**Target effective electron mass within crystals of space group Cm**

This search goes through 10 crystals of space group Cm looking for an effective electron mass of 0.07 mₑ (tolerance 0.01 mₑ). Each candidate is calculated on its own, using LAK in VASP. The crystal structures were relaxed beforehand with r2SCAN. For a start, here is the band gap of each candidate from earlier calculations.

| candidate | band gap (eV) |
|---|---|
| Mg2Zn5CdO8 | 1.52 |
| Zr2TiGeO8 | 3.76 |
| Zn2Cd3HgTe6 | 0.95 |
| AlGaIn2Sb4 | 0.46 |
| MgCd4HgSeS5 | 1.74 |
| Mg2Zn2SiGeO8 | 2.97 |
| GaAlSb2 | 0.92 |
| MgZnGeO4 | 2.27 |
| GaIn2AsP2 | 1.34 |
| Ga5InSb5As | 0.40 |

For crystals of space group Cm, past results show band gap and effective electron mass mostly rising together: a larger band gap, a larger effective electron mass. That steers the search. The first run is Ga5InSb5As, giving 0.03 mₑ. Too low, so we chose AlGaIn2Sb4, with a larger band gap of 0.46 eV. It gives 0.05 mₑ. That falls short. Trying a larger band gap with GaAlSb2 (0.92 eV) gives 0.13 mₑ. Stopping the search for now, with the target of 0.07 mₑ not reached. Based on the rule behind the search and the results in hand, the crystal would need a band gap in the range 0.46 eV to 0.92 eV, and none of the remaining candidates is in that range. The closest value came from AlGaIn2Sb4: 0.05 mₑ.